At which strain along [1-100] under uniaxial stress does the uniaxial stress of Hf2Ta3C5 (R-3m) reach 4.1 GPa, within 0.4 GPa? This section answers the question with PET-OMat-S calculations in UPET. Calculations are available at -1, -0.5, +0.5 and +1 % and at no other settings.

A first calculation at +0.5 % yields 2.1 GPa. To correct a value that is too low, we use the fact that more stretching needs more tensile stress. This leads to +1 %, and the run gives 4.2 GPa. That is close enough to 4.1 GPa, and no further runs are needed. For exactly 4.1 GPa, interpolation between the runs gives a setting of about +0.976 %.